# Solution: tuning the volume per atom of Si2Ge (Cm) through the pressure

I search for the pressure at which the volume per atom of Si2Ge (Cm) comes to 20.52 Å³, accepting a deviation of 0.07 Å³. Each run is a PBE calculation in GPAW 26.7.0. I can only carry out calculations at 0, 2, 4 and 6 GPa and at no other setting.

My first calculation is at 6 GPa, and the result is 20.16 Å³. So far the value is too low. From physics, pressure lowers the volume per atom. I therefore continue with 4 GPa, and the result is 20.56 Å³. This satisfies the tolerance, so no further run is needed.